We search 13 films that contain oxygen for one with a minimum direct gap of 6.1 eV (to within 0.2 eV), calculating candidates one by one with PBE+D3(BJ) in SIESTA 5.4.2.

Earlier calculations give the mean nearest-neighbour distance of each candidate, listed below.

```
candidate,crystal structure,film,mean nearest-neighbour distance (Å)
MgSiO3(0001),R-3,9.2 Å,1.823
Ag2O(111),Pn-3m,8.3 Å,2.087
La2O3(0001),P-3m1,5.9 Å,2.434
Ba2SO(11-20),R-3m,6.2 Å,2.717
Li2SO4(100),P2_1/c,8.1 Å,1.628
MgZnO2(10-10),R-3m,3.5 Å,2.008
BaBiBrO2(100),I4mm,8.1 Å,2.485
ZnCdO2(11-20),R3m,5.0 Å,1.978
Li2O(110),antifluorite,14.7 Å,1.964
Ba2LaSbO6(010),C2/m,12.1 Å,2.199
RbAlO2(010),Pna2_1,4.0 Å,1.974
GaInO3(0001),R-3,9.4 Å,2.014
KCaCO3F(11-20),P-6m2,10.2 Å,1.784
```

Earlier results for films that contain oxygen show that those with a larger mean nearest-neighbour distance mostly have a smaller minimum direct gap, which guides our choice among them.

The first candidate is Li2O(110), with a minimum direct gap of 3.8 eV.

Since the value falls short, we try Li2SO4(100), whose mean nearest-neighbour distance is smaller at 1.628 Å. It gives 6.0 eV.

This crystal fits the search, and no further candidates need to be checked.